# Searching crystals of space group I-42m that contain tellurium for a given minimum direct gap

The task is to find, among 12 crystals of space group I-42m that contain tellurium, one whose minimum direct gap is 0.331 eV within 0.070 eV. The minimum direct gap comes from r2SCAN calculations in the unnamed code, run for one candidate at a time. The table below gives the known mean atomic mass of each candidate.

```
candidate,mean atomic mass (u)
Zn4TeSe2S,72.39
Li2CdSiTe4,83.10
Cu2HgSiTe4,108.27
NaGa2CuTe4,92.05
Mg2AlAgTe4,86.73
Mg2GaAgTe4,92.08
Zn2GaCuTe4,96.80
Ca2GaAgTe4,96.02
Al2CuAgTe4,91.97
TiCu2HgTe4,110.74
LiGa2CuTe4,90.04
CdAg2SnTe4,119.66
```

Earlier results for crystals of space group I-42m that contain tellurium show that those with a higher mean atomic mass mostly have a smaller minimum direct gap. That guides the choice of the next candidate.

I started with Li2CdSiTe4 and got a minimum direct gap of 1.655 eV.

That is too high, so the next pick has a higher mean atomic mass: Cu2HgSiTe4, with 108.27 u. It gives 0.317 eV.

That is within the tolerance, so this crystal is the one being looked for.